At which thickness of a film with (110) faces does the electron affinity of Na2Se (antifluorite) come to 2.593 eV, give or take 0.020 eV? We answer this with PBE runs in VASP 6.6.1. The available settings are limited to 4.8, 9.7, 14.5 and 19.3 Å, and the answer must be sought among these.

Starting point 4.8 Å, result 2.283 eV.
First run was at the edge of the available settings, and the value fell short. That leaves only settings on one side to try. Running 9.7 Å next: 2.595 eV.
This falls within the tolerance of the target, and the search ends after two runs.